The question is which biaxial strain in the (100) plane brings the minimum direct gap of Al5Ga3N8 (P-4) to 3.184 eV, within 0.006 eV. It is answered by PBE+D3(BJ) calculations carried out with GPAW. Before the calculations, the structures were relaxed using PBE. Runs are available at -3.6, -2.4, -1.2 and 0 % and at no intermediate or further settings.

The first calculation is done at 0 % and gives 3.059 eV. With the first run at the edge of the range giving too low a value, the search could only move in one direction. −1.2 % was therefore used next and gave 3.113 eV. The straight line through the two most recent results crosses the target at about −2.8 %. At −2.4 %, the nearest setting available, the result is 3.165 eV. Continuing in the same direction to −3.6 % gives 3.184 eV, as the previous step was too short. This is sufficiently close to the target of 3.184 eV, so the search ends after four runs.